# Finding the share of Se replaced by Te that gives VSbSe4 (single layer) the desired mean nearest-neighbour distance

Calculations with PBEsol in VASP 6.6.1 were used to determine at which share of Se replaced by Te the mean nearest-neighbour distance of VSbSe4 (single layer) comes to 2.579 Å, within 0.010 Å. Runs are available at 0, 25, 50, 75 and 100 % and at no other settings, which means the setting in question can only be one of these.

Starting at 75 %, the calculation gives 2.640 Å.

Since the value is too high and one run cannot indicate the direction, a second calculation is carried out at 100 %, with a result of 2.725 Å.

From a straight line through the last two runs, the target should be reached at about 57 %. The next run is therefore made at 50 %, the nearest setting available, and gives 2.608 Å.

The result moved toward the target without reaching it, so the search goes on to 0 %, where the value is 2.516 Å.

A straight line through the last two runs reaches the target at about 34 %, so the nearest available setting, 25 %, is taken next and gives 2.558 Å.

The settings 25 % and 50 % sit next to each other and their results enclose 2.579 Å, but both fall outside the tolerance. Of the two, 25 % comes closest, at 2.558 Å. A straight line drawn between the results meets the target at roughly 36 %.

The following table gathers these runs, ordered as they were performed.

```
share replaced (%)  mean nearest-neighbour distance (Å)
75                                                2.640
100                                               2.725
50                                                2.608
0                                                 2.516
25                                                2.558
```